### Crystals that contain silicon: which one has the wanted effective hole mass

This search covers 10 crystals that contain silicon. The goal is an effective hole mass of 1.489 mₑ, within 0.050 mₑ. Each candidate is calculated in turn with AM05 in VASP. The crystal structures were relaxed with r2SCAN before these calculations.

The following values of the band gap were calculated earlier. There is one per candidate.

| candidate | band gap (eV) |
|---|---|
| Si2Ge3SnN8 (Pm) | 2.324 |
| BeAl2SiAs4 (I-42m) | 1.126 |
| TiSi2GeO8 (C2) | 4.418 |
| SiC (R3m) | 1.842 |
| ZrSi2GeO8 (C2/m) | 2.953 |
| SiGeO4 (P-42_1m) | 3.166 |
| Si8Ge7C (C2) | 0.313 |
| Si4Ge5Sn (I-4) | 0.544 |
| Cs2SiCl3F3 (Fmm2) | 4.771 |
| Ag2SiTe3 (Cmc2_1) | 0.447 |

Earlier results for crystals that contain silicon show a trend. Those with a larger band gap mostly have a larger effective hole mass. This trend guides the choice of candidates.

The first crystal tried is TiSi2GeO8, with an effective hole mass of 2.551 mₑ.

The value exceeds the target. The search moves to a smaller band gap. Si2Ge3SnN8 has 2.324 eV and gives 1.408 mₑ.

The linear estimate for the band gap is about 2.472 eV. Of the remaining crystals, ZrSi2GeO8 is closest, at 2.953 eV. The value is 1.499 mₑ.

This matches the target of 1.489 mₑ within the tolerance. The search ends with this crystal.